# Screening crystals that contain niobium for a target formation energy

Among 13 crystals that contain niobium, one with a formation energy of -0.5704 eV/atom, within 0.0700 eV/atom, was sought. Candidates were calculated one after another with SevenNet-0, using SevenNet.

Below, each candidate is listed with its mean nearest-neighbour distance, taken from earlier calculations.

```
candidate	structure	mean nearest-neighbour distance (Å)
TiNbCN	P3m1	2.198
NbMo	CsCl type	2.807
TaNbCo4	Pmma	2.508
TaNb2C3	Immm	2.238
TiNb2Co8Mo	P3m1	2.471
NbW2Mo	P2/m	2.748
Nb2Cr2CN	P4mm	2.043
Zr3Nb3Hg2	R-3	2.730
ZrTi2NbO8	I-4m2	1.868
NbCo4W	F-43m	2.497
TaNbN2	Pc	2.229
Ti5NbN6	P-3m1	2.133
Nb2Si2C3	I4/mmm	2.163
```

Among crystals that contain niobium, a larger mean nearest-neighbour distance had mostly gone with a higher formation energy in earlier results. The choice was guided by this.

The first candidate was TaNbN2, whose formation energy came out as -0.9849 eV/atom. The value lay below the target, so TiNb2Co8Mo, with a larger mean nearest-neighbour distance (2.471 Å), followed. It gave -0.2000 eV/atom. Too high. The search moved to a smaller mean nearest-neighbour distance and chose TaNb2C3, at 2.238 Å, which gave -0.5693 eV/atom. The crystal therefore met the requirement, and the search stopped here.